The task is to find the biaxial strain in the (001) plane that brings the density of MoB (Cmcm) to 8.81 g/cm³, within 0.02 g/cm³. Calculations with PBEsol in the unnamed plane-wave code answer it. At present the workflow accepts just the settings -1.6, -0.8, 0, +0.8 and +1.6 %.

Our first run uses 0 % and returns 8.72 g/cm³. The last run leaves the value too low. It is known that stretching a crystal usually lowers its density. Accordingly, the next run takes −0.8 %, giving 8.81 g/cm³. This is within the tolerance, so the search ends.